Runs with r2SCAN in GPAW determine at which share of Br replaced by Cl the density of CsPbBr3 (cubic perovskite) equals 4.255 g/cm³, within 0.030 g/cm³. We can run calculations only at 0, 33.3, 66.7 and 100 %.

The first run, at 0 %, gives 4.592 g/cm³.

An extreme setting gives the first value, and that value is too high. The search therefore continues on the one remaining side with 66.7 %, which returns 4.266 g/cm³.

The result matches the target of 4.255 g/cm³ within the tolerance, and the search stops after two runs.